# Finding the strain along [100] under uniaxial stress that gives ScTaO4 (I-4m2) a target minimum direct gap

This section searches for the strain along [100] under uniaxial stress at which ScTaO4 (I-4m2) has a minimum direct gap of 3.479 eV, within 0.005 eV. The runs use r2SCAN in GPAW. The data set covers -3, -1.5, 0, +1.5 and +3 % and no intermediate settings.

The first run, at -1.5 %, gives 3.524 eV. Too high so far. A single point cannot tell which way the value moves, so another run is made at 0 %, giving 3.522 eV. Since the direction was right but the step too small, +1.5 % comes next, with 3.479 eV. That result is close enough to 3.479 eV, and the search stops after three runs.

In the order in which they were made, the runs described above are as follows.

| strain (%) | minimum direct gap (eV) |
|---|---|
| -1.5 | 3.524 |
| 0 | 3.522 |
| 1.5 | 3.479 |